# Matching a wanted Debye temperature across crystals that contain manganese

Among 12 crystals that contain manganese, we look for one with a Debye temperature of 362.85 K, to within 20.00 K. Candidates are calculated one after another with PET-OMat-S in UPET. Known values of the mean atomic mass for the candidates are listed here.

```
candidate    structure  mean atomic mass (u)
MnCoB2            Amm2                 33.87
MnFeB           P4/mbm                 40.53
TiMn2Co4Sb      P4/nmm                 64.40
MnPd4           I4/mmm                 96.12
MnFe2Co3Ni2       Pmmm                 57.60
Mn5Si2            R-3m                 47.27
MnGaPtRu         F-43m                105.20
MnFe2Co         P4/mmm                 56.39
MnPt4           I4/mmm                167.05
Mn4Fe5Pt        P4/mmm                 69.41
Mn2Co5Pt3         P3m1                 98.98
MnZnSeS            R3m                 57.84
```

Guide for the search: in earlier results for crystals that contain manganese, a higher mean atomic mass mostly came with a lower Debye temperature.

The calculation for MnCoB2, the first candidate, gives 712.86 K.

The result is too high. With a higher mean atomic mass of 105.20 u, MnGaPtRu is next and gives 348.52 K.

That meets the tolerance. The search ends here after two runs.